Ga3InCd2O8 (R-3m): mean nearest-neighbour distance against biaxial strain in the (0001) plane

At which biaxial strain in the (0001) plane does the mean nearest-neighbour distance of Ga3InCd2O8 (R-3m) reach 2.035 Å, within 0.001 Å? Calculations with PBEsol in Quantum ESPRESSO 7.5 answer this. The settings available for runs are -1.2, 0, +1.2 and +2.4 %, and no others.

The search begins with a run at +2.4 %, which gives 2.063 Å. The value so far is too high. We know that stretching a crystal usually moves its atoms apart. This points to 0 % as the next setting. It gives 2.044 Å. The last two runs, joined by a straight line, hit the target near −1.1 %. The closest available setting is −1.2 %, which gives 2.035 Å. This falls within the tolerance of the target value, 2.035 Å. The search ends after three runs.